This search goes through 17 crystals that contain palladium, calculating the maximum atomic spin moment of each in turn with r2SCAN in VASP 6.6.1, until one reaches 0.90 μB within 0.10 μB. From earlier calculations, each candidate has a known density of states near the Fermi level:

| candidate | structure | DOS within 0.2 eV of the Fermi level (states/eV per atom) |
|---|---|---|
| Ni2Pd | P-3m1 | 1.2 |
| FeCo2Pd | I4/mmm | 0.7 |
| Fe3NiPdPt | P4mm | 1.0 |
| MnFePdPt | P4mm | 0.7 |
| FeNi4Pd2Pt | P4mm | 1.0 |
| Ni4Pd | C2/m | 1.3 |
| Co2Ni2Pd | R-3m | 1.1 |
| MnPd2Sn | Heusler | 0.4 |
| FePd | R-3m | 0.9 |
| MnFeNiPd | P4mm | 0.6 |
| CoNi6Pd | P4/mmm | 1.1 |
| Mn2CoPd | P4/mmm | 0.3 |
| MnFeNi3Pd3 | P-4m2 | 0.5 |
| MnPdO2 | R-3m | 0.5 |
| MnNi6Pd | P4/mmm | 0.9 |
| MnPdSb | half-Heusler | 0.3 |
| FePd | P4/mmm | 0.6 |

Among crystals that contain palladium, earlier results show that a higher density of states near the Fermi level mostly goes with a smaller maximum atomic spin moment, and the choice follows this. Starting with FeNi4Pd2Pt gives 3.25 μB. Since the result exceeds the target, Ni2Pd follows, with a higher density of states near the Fermi level of 1.2 states/eV per atom, and yields 0.85 μB. This is the crystal that was looked for. It meets 0.90 μB, and the search needed two runs.